Which pressure puts the volume per atom of WS3 (P-42_1m) at 27.301 Å³, within 0.200 Å³? Calculations with optB88-vdW in CP2K 2026.2 settle it. Runs are only available at 0, 0.5, 1 and 2 GPa.

A first run at 0.5 GPa gives 29.833 Å³.

The value is too high, and since pressure lowers the volume per atom, the next run uses 2 GPa. It gives 27.181 Å³.

That is within the tolerance, so the search stops here.

Interpolated, the exact value 27.301 Å³ falls at about 1.932 GPa.